Here the target is an electron affinity of 2.678 eV for BN (wurtzite), within 0.003 eV, and the quantity we vary is the thickness of a film with (10-10) faces. Calculations are done with PBE in CP2K. Each crystal structure was first relaxed with PBEsol, and the calculations started from these geometries. Keep in mind that calculations are available only at 6.6, 8.8, 11 and 13.2 Å, so the answer has to be one of these settings.

Starting at 6.6 Å, we find 1.227 eV.

A value that is too low at an extreme setting leaves only one direction open. Accordingly, 8.8 Å was examined next, and it gave 2.677 eV. This is within the tolerance, so the search stops here.